Searching among crystals that contain zinc for a prescribed band gap

The task is to find one of 12 crystals that contain zinc whose band gap is 3.723 eV, within 0.100 eV. The band gap is obtained from calculations with vdW-DF in SIESTA, made for a single candidate at a time. Before these calculations were made, the structures had been relaxed with a different method, PBEsol.

The candidates are listed below together with their mean atomic mass, which is known already.

| candidate | mean atomic mass (u) |
|---|---|
| Zn5CdTe5Se (P3m1) | 96.4 |
| MgZn3O4 (P3m1) | 35.6 |
| ZnGeO3 (R-3) | 37.2 |
| ZnCdPt2 (P4/mmm) | 142.0 |
| MgZnSn2O4 (Pm) | 48.9 |
| Zn4Ga2O7 (P6_3/mmc) | 39.5 |
| La2ZnCu2Sn (Pc) | 98.2 |
| MgZn2CdO4 (Amm2) | 41.4 |
| La2ZnPd2Sn (Pc) | 112.5 |
| Ti2ZnPt (P4/mmm) | 89.0 |
| ZnAgPt2 (P4/mmm) | 140.9 |
| Mg4ZnO5 (R-3m) | 24.3 |

Earlier results for crystals that contain zinc show that those with a higher mean atomic mass mostly have a smaller band gap. This guides the choice among the candidates. For the first candidate, Zn5CdTe5Se, the band gap is found to be 0.693 eV. Being too low, this points towards a lower mean atomic mass. The candidate MgZn3O4, with a mean atomic mass of 35.6 u, gives 1.666 eV. As the last result is too low, we move to Mg4ZnO5, whose mean atomic mass is lower at 24.3 u, and obtain 3.793 eV. Mg4ZnO5 meets the target with 3.793 eV, after three runs in all.